## Strain along [0001] under uniaxial stress needed for a chosen volume per atom in V2AlC (P6_3/mmc)

Target: a volume per atom of 11.81 Å³ for V2AlC (P6_3/mmc), within 0.01 Å³. Setting: strain along [0001] under uniaxial stress. Method: PBEsol in the unnamed code. The available settings are limited to 0, +1, +2 and +3 %.

At 0 %, the first result is 11.69 Å³. +1 % comes next, because the value is too low and stretching a crystal usually gives it more volume. This run gives 11.75 Å³. The last two runs, joined by a straight line, suggest about +2.0 %. At +2 %, the nearest setting on offer, the result is 11.81 Å³. That falls within tolerance, which finishes the search in three runs.